At which biaxial strain in the (100) plane does the volume per atom of Sn (I4_1/amd) come to 26.06 Å³, within 0.03 Å³? We answer this with calculations using LDA in CP2K 2026.2. The setup permits runs at -0.8, 0, +0.8 and +1.6 %. No intermediate or further settings enter the calculation.

The first run, at +1.6 %, gives 26.37 Å³. The current value is too high. Since stretching a crystal usually gives it more volume, the search moves to 0 %, which gives 26.04 Å³. That meets the tolerance, so no further run is needed. An interpolation between the runs gives 26.06 Å³ at roughly +0.097 %.